# The pressure at which WN (WC type) reaches a target mean nearest-neighbour distance

For WN (WC type), we search for the pressure that gives a mean nearest-neighbour distance of 2.1826 Å, within 0.0010 Å, using PBEsol as implemented in GPAW. We compute this quantity only at 0, 4, 8 and 16 GPa.

Starting at 16 GPa, we obtain a value of 2.1565 Å. So far the value is too low. The known trend that pressure usually brings the atoms closer together points toward 8 GPa, and the run there produces 2.1687 Å. From a linear estimate, the target lies at about -1.1 GPa. The nearest setting we can use is 0 GPa, and it yields 2.1820 Å. This run satisfies the tolerance and completes the search.